The band gap of 13 crystals with the zinc-blende structure is calculated one candidate after another with MS2 in GPAW, until one is within 0.08 eV of 1.95 eV. Before the calculations, the structures were relaxed using r2SCAN. Known values of mean atomic mass for each candidate are given in the table.

| candidate | mean atomic mass (u) |
|---|---|
| SiSn | 73.40 |
| ZnN | 39.69 |
| AlN | 20.49 |
| SnC | 65.36 |
| SiGe | 50.36 |
| InAs | 94.87 |
| GaN | 41.87 |
| SnTe | 123.16 |
| GeSn | 95.67 |
| GaBi | 139.35 |
| AlP | 28.98 |
| GaSb | 95.74 |
| InP | 72.90 |

Among crystals with the zinc-blende structure, a higher mean atomic mass has mostly gone together with a smaller band gap in earlier results, and the choice was made accordingly.

For the first candidate, InAs, the result is 0.00 eV.

The value is below the target, and AlP, with a lower mean atomic mass of 28.98 u, is tried next. It gives 1.99 eV.

The target is met by AlP, with a value of 1.99 eV.